The aim is to find, among 15 crystals of space group P3m1 that contain nitrogen, one with an effective hole mass of 1.44 mₑ, to within 0.05 mₑ. Candidates are calculated one after another with SCAN, using VASP 6.6.1. All structures used here come from an earlier relaxation with PBEsol. The table below collects the minimum direct gap for every candidate, as found in earlier calculations.

```
candidate   minimum direct gap (eV)
ScAl5N6                        3.43
Sc2GaBN4                       2.80
YScGaN3                        2.23
Ga2InN3                        0.72
Al2GaN3                        3.37
ScAlGaN3                       2.50
Al2InB3N6                      0.93
Al2GaBN4                       3.94
Al2Ga3InN6                     1.18
ScGaInN3                       2.23
Y2GaBN4                        1.42
B2PN                           1.11
Y3Al2InN6                      1.57
InBN2                          1.02
GaIn2BN4                       0.66
```

Among crystals of space group P3m1 that contain nitrogen, a larger minimum direct gap has mostly gone with a larger effective hole mass in earlier results. The search uses this to pick candidates. The search begins with GaIn2BN4, whose effective hole mass is 0.33 mₑ. Below the target. Next is ScAl5N6, with a minimum direct gap of 3.43 eV, which is larger. The calculation gives 1.47 mₑ. After two runs, ScAl5N6 meets the target of 1.44 mₑ with 1.47 mₑ.